We seek the share of P replaced by As that brings the volume per atom of Mg2PBr (P-6m2) to 24.88 Å³, within 0.07 Å³, using TPSS calculations in VASP. The admissible settings are 0, 33.3, 66.7 and 100 %, and no others.

First run, at 100 %: 26.33 Å³. Since the first run already sat at an end of the range and came out too high, every remaining candidate lies on one side of it. Next: 66.7 %. Result: 25.84 Å³. The last two runs, joined by a straight line, put the target near 1 %. Run at 0 %, the closest available: 24.87 Å³. This is within the tolerance, and the search ends.